Using PBEsol in GPAW 26.7.0, I searched for the pressure at which Al3NiCu (P3m1) has a volume per atom of 13.50 Å³, with a tolerance of 0.05 Å³. It should be said that runs could only be carried out at 0, 2.5, 5 and 10 GPa, and no intermediate settings were considered.

The first run, at 0 GPa, gives 14.02 Å³.

It is known that pressure lowers the volume per atom. As the result up to this point was too high, this pointed towards 5 GPa, which gave 13.52 Å³.

This is within the tolerance, so the search ended here.